The aim here is to find the strain along [0001] under uniaxial stress at which NbB2 (P6/mmm) attains a phonon-limited resistivity at 300 K of 9.28 μΩ cm, to within 0.05 μΩ cm. The answer comes from calculations with r2SCAN, run in the unnamed plane-wave code. Within this study, a crystal can be computed at -1, -0.5, 0, +0.5 and +1 % only.

An initial run is made at +0.5 %, and it gives 10.02 μΩ cm. The result is too high. To learn which way the value moves, a second calculation is made at +1 %, which returns 10.24 μΩ cm.

A straight line through the previous two results meets the target at approximately -1.18 %. Running at the nearest available setting, -1 %, gives 9.31 μΩ cm. The value is acceptably close to 9.28 μΩ cm, and no further runs are required.